r2SCAN calculations in VASP locate the pressure that gives ZnCu2GeSe4 (I-42m) a volume per atom of 21.785 Å³, within 0.030 Å³. We can run calculations only at 0, 0.5, 1 and 2 GPa.

Starting at 2 GPa, the result is 21.195 Å³. The current result is too low, and pressure lowers the volume per atom. The search therefore tries 0.5 GPa next and obtains 21.630 Å³. The linear estimate from the last two runs puts the target near -0.03 GPa. We run the closest setting, 0 GPa, and get 21.782 Å³. This is close enough to 21.785 Å³ to meet the tolerance, so no further runs follow.